Which volume per atom yields the wanted band gap for CdF2 (fluorite)

Task: find the volume per atom at which the band gap of CdF2 (fluorite) reaches 2.99 eV, within 0.01 eV. Calculations with BLYP in VASP 6.6.1 answer this. At 13.55, 13.832, 14.111, 14.397 and 14.679 Å³ a run is possible, and at no other setting.

The first run, at 13.832 Å³, gives 2.92 eV. Too low so far. With a single point the direction is unknown, so 14.397 Å³ is tried next, giving 2.77 eV. Drawing a straight line through the last two results puts the target at about 13.57 Å³. The run at 13.55 Å³, the nearest setting, gives 3.00 eV. Here the search ends, since the result is within the tolerance.